Calculations with PBE in VASP are used to determine the biaxial strain in the (001) plane at which LiTi2O4 (spinel) attains a density of 3.52 g/cm³, to within 0.01 g/cm³. The calculations, however, can be carried out only at the settings 0, +1.5, +3 and +4.5 %, and the answer must therefore be sought among these values.

We begin at 0 %, where the calculation gives 3.67 g/cm³. It is known that stretching a crystal usually lowers its density. With the current value too high, this fixes the side on which the search must continue, and the run with +3 % returned 3.56 g/cm³. The last two runs, joined by a straight line, suggest that the target is reached at about +4.1 %. We therefore take +4.5 %, the nearest setting, and obtain 3.52 g/cm³. This lies within the tolerance, and the search ends here.